Find the biaxial strain in the (001) plane that brings the density of CuAuSn8 (C222) to 7.83 g/cm³ within 0.01 g/cm³. Calculations use SevenNet-l3i5 in SevenNet 0.13.0. Calculations can only be run at the following settings: -1, -0.5, 0, +0.5 and +1 %.

At 0 % the result is 7.89 g/cm³. At present the value is too high. It is known that stretching a crystal usually lowers its density, so the search moves to +0.5 %. This gives 7.86 g/cm³. A straight line through the last two runs reaches the target at about +1.00 %. The nearest available setting is +1 %, which gives 7.83 g/cm³. This is within the tolerance of the target, so the search ends here.

Below is a summary of every run, listed in the order in which it was done.

```
strain (%)  density (g/cm³)
0                      7.89
0.5                    7.86
1                      7.83
```